Candidates for a given minimum optical phonon frequency among crystals of two elements

Among 12 crystals of two elements, a crystal with a minimum optical phonon frequency of 97.3 cm⁻¹, within 20.0 cm⁻¹, is sought. Candidates are calculated one after the other with PBE in GPAW.

Values of volume per atom from earlier calculations are given below for each candidate.

| candidate | volume per atom (Å³) |
|---|---|
| ZnNi (P4/mmm) | 12.05 |
| GeS (R3m) | 20.82 |
| HfB2 (P6/mmm) | 9.99 |
| Ge5Sn (P-62m) | 25.76 |
| LiAg2 (P-3m1) | 16.96 |
| RuGe (P2_13) | 14.60 |
| Cr2Al (I4/mmm) | 12.61 |
| Ga2Fe (P4/mmm) | 14.99 |
| Ga2Au (P4/mmm) | 19.46 |
| Fe3Si (Fm-3m) | 11.11 |
| Cu3Si (Cu3Au type) | 12.20 |
| ZrH2 (fluorite) | 9.21 |

In choosing candidates, use is made of earlier results for crystals of two elements, in which a lower minimum optical phonon frequency was mostly found where the volume per atom was larger.

A first calculation was made for ZnNi, giving 209.8 cm⁻¹. That is too high, so the next candidate should have a larger volume per atom: RuGe, with a volume per atom of 14.60 Å³. It gives 113.5 cm⁻¹. The result matches the target, 97.3 cm⁻¹, and this crystal is accepted. The search is completed after two runs.